### Finding a target electron affinity among films that contain oxygen

The task here is to find, among 14 films that contain oxygen, a crystal whose electron affinity is 3.958 eV within 0.100 eV. Each candidate is calculated in turn with PBEsol in GPAW. The table below lists the band gap of each candidate, as known from earlier calculations.

| candidate | crystal structure | film | band gap (eV) |
|---|---|---|---|
| Cd2As2O7(110) | – | 11 Å, O at the surface | 2.0 |
| TeO2(100) | P4_32_12 | 9.6 Å | 2.7 |
| CaV2O6(110) | C2/m | 6.8 Å | 2.9 |
| Nb2O5(100) | Pmmn | 9.5 Å | 2.0 |
| HfGeO4(001) | P2/c | 7.4 Å | 2.6 |
| CaSc2ZrO6(010) | P2_1/c | 7.7 Å | 3.7 |
| Bi4PClO4(010) | C2/m | 7.7 Å | 1.0 |
| HfSO(001) | P2_13 | 5.7 Å | 2.6 |
| Ti5Se2O8(001) | – | 12 Å, Se at the surface | 0.4 |
| AgBiO2(010) | C2/m | 5.3 Å | 1.3 |
| BaLa2HfO6(001) | – | 9 Å, La at the surface | 3.0 |
| HfSiO4(100) | P-42_1m | 4.5 Å | 4.8 |
| ZrO2(100) | – | 9 Å, Zr at the surface | 3.0 |
| MgZn2O3(010) | Imm2 | 19.4 Å | 1.5 |

We know from earlier results that, within films that contain oxygen, a larger band gap usually comes with a smaller electron affinity, and we let this guide the choice.

1. For AgBiO2(010), the first candidate, the calculation yields 3.519 eV.
2. Too low. Following the rule of thumb, we move to a smaller band gap and calculate Bi4PClO4(010) (1.0 eV), which gives 3.551 eV.
3. The result lies below the target, and we therefore turn to a crystal with a smaller band gap: Ti5Se2O8(001), whose band gap is 0.4 eV. It gives 5.750 eV.

At this point the search has come up empty. Read through the rule that steered the search, the results so far suggest that the crystal we want should have a band gap between 0.4 eV and 1.0 eV. None of the candidates we have not yet tried has a value in that window. Of all the crystals computed, Bi4PClO4(010) came closest, at 3.551 eV.